Looking for a density of 9.324 g/cm³ within 0.200 g/cm³ among 11 crystals that contain niobium, calculating one candidate at a time with r2SCAN in VASP 6.6.1.

The mean atomic mass of each candidate is already known:

| candidate | structure | mean atomic mass (u) |
|---|---|---|
| TaNb2N3 | P2_1/m | 68.1 |
| Nb6AlGa | Pm-3 | 81.8 |
| ZrNb3Al2C2 | P3m1 | 56.0 |
| TaNbGa6 | P4/mmm | 86.5 |
| ZrNbN2 | P4/mmm | 53.0 |
| Zr2TiNbSi4 | Pm | 54.4 |
| NbAs2 | C2/m | 80.9 |
| Ti3Nb2Cu5 | P3m1 | 64.7 |
| TiNbAl2Co2Pt2 | Pmmm | 87.8 |
| ZrTiNb4Si12 | P2 | 47.1 |
| TaNb3P4 | Cc | 72.9 |

Earlier work on crystals that contain niobium suggests a rule of thumb: where the mean atomic mass is higher, the density is mostly higher too. We follow it here. We started with ZrTiNb4Si12. Its density comes out at 5.295 g/cm³. Below target. Next is NbAs2, with a higher mean atomic mass (80.9 u). Result: 7.386 g/cm³. Too low, so we chose TiNbAl2Co2Pt2, with a higher mean atomic mass of 87.8 u. It gives 10.409 g/cm³. Drawing a straight line through the two latest points suggests a mean atomic mass near 85.3 u. So next is TaNbGa6 (86.5 u): 9.211 g/cm³. This one fits 9.324 g/cm³ within the tolerance, so the search ends here after four runs.